Calculations with PBEsol in the unnamed code are used, one candidate at a time, to find which of 8 crystals of space group C2/m that contain antimony has a transverse speed of sound of 2.973 km/s to within 0.050 km/s.

Listed in the following table is the mean nearest-neighbour distance of each candidate, as obtained in earlier calculations.

```
candidate   mean nearest-neighbour distance (Å)
Cs2BiSbTe4                                 3.26
In2BiSbTe4                                 3.12
PbSbS2Br                                   2.72
K2BiSbTe4                                  3.18
Tl2BiSbTe4                                 3.14
MgSb2O6                                    1.94
Ru3OsSb8                                   2.62
Sr2Sb2S3O2                                 2.32
```

As earlier results for crystals of space group C2/m that contain antimony show, those with a larger mean nearest-neighbour distance tend to have a lower transverse speed of sound, which serves as a guide in choosing candidates.

First, K2BiSbTe4 is calculated, giving a transverse speed of sound of 1.720 km/s. Next comes Sr2Sb2S3O2, chosen for its smaller mean nearest-neighbour distance of 2.32 Å because the last result was too low, and it yields 2.360 km/s. Since the value is too low, a crystal with a smaller mean nearest-neighbour distance is chosen next. This is MgSb2O6, with 1.94 Å, and it gives 2.947 km/s. Here the tolerance is met, and this crystal is the one that was looked for.